The aim is to find, among 10 single layers that contain iodine, one whose ionisation energy is 5.8 eV to within 0.1 eV. Each candidate is calculated in turn with PBE, using VASP 6.6.1.

The table below lists the band gap for each candidate, taken from earlier calculations.

\begin{tabular}{lr}
\hline
candidate & band gap (eV) \\
\hline
CrI3 & 1.30 \\
SnI2 & 2.04 \\
GeI2 & 2.10 \\
LaBiI6 & 3.05 \\
PbI2 & 2.52 \\
LiAlI4 & 1.68 \\
PbIF & 2.32 \\
CuAgI2 & 1.74 \\
MnI2 & 1.17 \\
CdHgI4 & 1.38 \\
\hline
\end{tabular}

Past results for single layers that contain iodine point the way: a larger band gap has mostly come with a higher ionisation energy, and the choice follows from that. To start, we calculate LiAlI4 and get 6.0 eV. The value lies above the target, and CdHgI4, whose band gap of 1.38 eV is smaller, is tried next. The result is 6.3 eV. This time the rule of thumb did not hold: CdHgI4 took us further from the target. So the band gap is not all that matters here. The search goes on. Being too high, this points towards a smaller band gap. The candidate MnI2, with a band gap of 1.17 eV, gives 5.5 eV. Following a straight line through the two latest results, we aim for a band gap of about 1.25 eV. That points to CrI3 (1.30 eV), which gives 5.8 eV. So this is the one, and no further candidates need checking.